The task is to find, among 14 crystals that contain gallium, one with an effective hole mass within 0.020 mₑ of 0.225 mₑ. Each candidate requires a separate HSE06 calculation in VASP.

The minimum direct gap of each candidate is known from earlier calculations and is listed below.

| candidate | structure | minimum direct gap (eV) |
|---|---|---|
| GaCuS2 | I-42d | 2.20 |
| AlGa3Ag4Se8 | C2 | 1.62 |
| GaIn6Sb7 | R3 | 0.34 |
| Al3Ga2InSb6 | P3m1 | 0.62 |
| Ga4SeC2S | I-4 | 2.25 |
| GaCuO2 | R-3m | 3.83 |
| GaAlSb2 | P3m1 | 0.92 |
| GaCuS2 | R-3m | 2.54 |
| GaAgHg2Te4 | I-42m | 0.55 |
| GaIn6P7 | R3 | 1.56 |
| GaN | zinc blende | 3.06 |
| GaAgTe2 | I-42d | 1.19 |
| GaCuTe2 | I-42d | 1.32 |
| AgGaS2 | I-42d | 2.27 |

The choice is guided by earlier results for crystals that contain gallium, in which a larger minimum direct gap was mostly accompanied by a larger effective hole mass. Run 1: GaN, 0.408 mₑ. The value is above the target, which calls for a smaller minimum direct gap. GaCuS2 (R-3m), at 2.54 eV, gives 0.575 mₑ. For GaCuS2 (R-3m) the value departs from the target against the expected trend. Factors other than the minimum direct gap evidently contribute, and the search proceeds. Since the value lies above the target, GaCuS2 (I-42d) is chosen for its smaller minimum direct gap of 2.20 eV. It yields 0.504 mₑ. A straight line through the last two results puts the target at a minimum direct gap of about 0.86 eV. Of the crystals left, GaAlSb2 comes nearest, with 0.92 eV, and gives 0.157 mₑ. A linear estimate gives about 1.17 eV for the minimum direct gap required. Among the candidates not yet calculated, GaAgTe2 is closest at 1.19 eV. Its result is 0.211 mₑ. This is the crystal sought. The search is complete after five runs.